## Finding the right strain along [1-100] under uniaxial stress for a chosen transverse strain in ZnS (wurtzite)

We want the strain along [1-100] under uniaxial stress at which ZnS (wurtzite) has a transverse strain of -0.618 %, to within 0.080 %, and we find it with PET-OMAD-S calculations in UPET. Runs are possible at -3, -1.5, +1.5 and +3 %, and at no other settings.

The first run, at -1.5 %, gives 0.437 %. Physics gives a clear hint here, since a crystal that is stretched in one direction usually shrinks across it. As the value so far is too high, the next step is +3 %, which yields -0.822 %.

The target lies between the results at -1.5 % and +3 %, so the next run is at +1.5 %, in between. It gives -0.413 %. No setting hits the target. The target of -0.618 % lies between the results for +1.5 % and +3 %, two neighbouring settings, yet neither comes within the tolerance. The closest is +3 %, at -0.822 %. A straight line between the two results would reach the target at about +2.3 %.